This section determines the pressure that brings the minimum direct gap of AlGaIn2S6 (P-6m2) to 0.510 eV within 0.010 eV. The calculations use PBE in ABINIT 10.8.3. We take the crystal structures from relaxations carried out beforehand with PBEsol. The setting must come from the list 0, 1, 2 and 4 GPa, as these are the only values at which a run is possible.

We start the search at 0 GPa, which gives 0.437 eV. With the first run at the outermost setting and its value too low, all remaining settings lie on a single side. The calculation therefore continues with 1 GPa, which yields 0.510 eV. The value falls within the tolerance, which concludes the search.